The search covers 13 crystals of two elements. The goal is a minimum direct gap within 0.20 eV of 7.75 eV, computed with B3LYP in VASP 6.6.1 for one candidate after another. The crystal structures had been relaxed with PBEsol before these calculations. The following table gives the mean atomic mass, already known, for each candidate.

```
candidate,mean atomic mass (u)
MgTe (wurtzite),76.0
Si7Ge (R3m),33.7
SiGe3 (R3m),61.5
ZrO2 (P4_2/nmc),41.1
SiO2 (P6_222),20.0
CaBr2 (Pnnm),66.6
Ge3N4 (P6_3/m),39.1
Sb2Se5 (P2_1/c),91.2
CdTe (wurtzite),120.0
CaF2 (fluorite),26.0
SnO2 (P6_222),50.2
GaN (wurtzite),41.9
TiO2 (Pnma),26.6
```

Earlier results for crystals of two elements show that those with a higher mean atomic mass mostly have a smaller minimum direct gap. This guides the choice.

The search starts with ZrO2, which yields 6.13 eV.

The last result is below the target, so SiO2 follows, whose mean atomic mass of 20.0 u is lower. It yields 7.76 eV.

With this result, the crystal fits the target of 7.75 eV, and no further candidates are needed. The search took two runs.